Which biaxial strain in the (10-10) plane brings the strain normal to the plane of GaIn3Se4 (P3m1) to 0.5 %, within 0.1 %? Calculations with PBE+D3(BJ), done in the unnamed code, settle this. The available settings are -2, -1, +1 and +2 %. No other setting can be run.

First run at +1 %. Result: −0.5 %. Result so far: too low. From physics, a crystal that is stretched in a plane usually gets thinner across it. The search therefore continues with −1 %, which gives 0.5 %. This matches 0.5 % within the tolerance. The search stops after two runs.